Finding the thickness of a film with (001) faces that gives LiMgN (Pnma) a chosen band gap

Let me now determine at which thickness of a film with (001) faces the band gap of LiMgN (Pnma) equals 0.48 eV to within 0.01 eV. I calculate it with PBE, running CP2K 2026.2. Before these calculations, the structures had been relaxed with another method, namely PBEsol. Keep in mind that the only settings I am able to compute are 5, 7.5, 10 and 12.5 Å.

The first run, at 5 Å, gives 0.00 eV. Since the first run sat at the edge of the range and fell short, I can only move in one direction. I take 7.5 Å and obtain 0.18 eV. The value moved towards the target without reaching it, so I go further, to 10 Å. It gives 0.48 eV. That meets the target 0.48 eV within the tolerance, and I stop.